# Share of Lu replaced by La as a handle on the Debye temperature of CsLuS2 (R-3m)

For CsLuS2 (R-3m), we want the share of Lu replaced by La that gives a Debye temperature of 251 K within 1 K. Calculations with PBEsol in the unnamed code settle this. Keep in mind that runs can be done only at 0, 33.3, 66.7 and 100 %.

At 100 %, the first result is 232 K. An extreme setting was used first, and the result was too low. The remaining candidates all lie on one side of it. Next is 66.7 %, with a result of 235 K. The step helped but did not go far enough. At 33.3 %, further along, the result is 241 K. We are closer, but not there yet. Going further, to 0 %, gives 251 K. This is within the tolerance, so the search ends here.